Using SevenNet with SevenNet-0+D3(BJ), we determine the biaxial strain in the (0001) plane at which the in-plane stress of Mo2TeSe3 (P3m1) comes to 4.0 GPa, allowing a tolerance of 0.5 GPa. Runs are limited to -2.4, -1.2, +1.2 and +2.4 %, and no intermediate settings are available.

The first run, at -2.4 %, gives -5.2 GPa.

So far the value is too low. It is known that more stretching needs more tensile stress. The search therefore moves to -1.2 %, which gives -2.5 GPa.

The last two results define a straight line that meets the target at about +1.7 %. At +1.2 %, the nearest setting available, the value is 2.3 GPa.

A straight line through the last two runs reaches the target at about +2.0 %. The nearest available setting is +2.4 %, which gives 4.3 GPa.

This agrees with the target of 4.0 GPa within the tolerance, and the search ends after four runs.